The target is a mean nearest-neighbour distance of 1.685 Å for B2PN (P3m1), within 0.001 Å, and the variable to adjust is the biaxial strain in the (11-20) plane. Each run was a calculation with LDA in CP2K 2026.2. Because the available runs cover just -1, 0, +1 and +2 %, the question can only be answered to the resolution of these settings.

I started at 0 %, which gives 1.678 Å. It is known that stretching a crystal usually moves its atoms apart. As the result up to this point was too low, this pointed towards +1 %, which gave 1.685 Å. This lies close enough to the target of 1.685 Å, and the search was therefore stopped after two runs.